**Finding the biaxial strain in the (11-20) plane that gives ZnCdSeS (P3m1) a set band gap**

The band gap of ZnCdSeS (P3m1) depends on the biaxial strain in the (11-20) plane. We look for the setting that gives 0.667 eV, within 0.040 eV. Each run uses LDA in VASP. Only a fixed set of settings is available: -1.5, 0, +1.5 and +3 %.

The first run, at 0 %, gives 0.736 eV. This is above the target. We do not yet know the direction, so a second run at −1.5 % follows. It yields 0.757 eV. The last step goes the wrong way. We turn to +3 %, on the other side. It gives 0.359 eV. Between 0 % and +3 % the value crosses the target. At +1.5 %, inside this range, we find 0.554 eV. The target of 0.667 eV sits between the results of 0 % and +1.5 %, two adjacent settings. Neither is close enough. So the search stops here. The nearer one is 0 %, which gives 0.736 eV. A straight line between them meets the target at about +0.6 %.

Read the table from top to bottom to follow the runs as they happened.

| strain (%) | band gap (eV) |
|---|---|
| 0 | 0.736 |
| −1.5 | 0.757 |
| 3 | 0.359 |
| 1.5 | 0.554 |